This section finds the share of B replaced by Ga that gives AlB2N3 (P3m1) a density of 4.5 g/cm³. The tolerance is 0.1 g/cm³. PET-OMat-S calculations in UPET 0.3.1 are used. Only the settings 0, 12.5, 50, 75 and 100 % can be used.

First run: 0 %, giving 3.3 g/cm³. The search started at an end of the range. That result is too low. The remaining settings all lie on one side. We run 50 % next and obtain 4.5 g/cm³. This lies within the tolerance. The search stops here, after two runs.